At which thickness of a hydrogen-capped film with (10-10) faces does the electron affinity of SiGe3 (P6_3mc) reach 3.581 eV, within 0.020 eV? Calculations with PBE in GPAW 26.7.0 answer this. The data set covers 3.5, 7, 10.4 and 13.9 Å and no other settings.

The first run, at 13.9 Å, gives 3.747 eV. The first result, from an end setting, was too high. Settings on one side are all that is left. We try 7 Å next. The result is 3.570 eV. The target is met within the tolerance. The search ends after two runs.